This search looks for the share of P replaced by As at which Ga2InP3 (Cm) has a lattice parameter b of 4.101 Å, within 0.008 Å. Each run uses r2SCAN in VASP 6.6.1. Runs are available only at 0, 16.7, 50, 83.3 and 100 %.

The first setting is 16.7 %. It gives 3.980 Å.

The value is below the target. The direction is not yet known. A second run at 50 % gives 4.028 Å.

The last change helped, but not enough. The next setting is 100 %. There the value is 4.105 Å.

The search finished after three runs. The last result is within the tolerance.

The runs, interpolated, reach exactly 4.101 Å at about 97.4 %.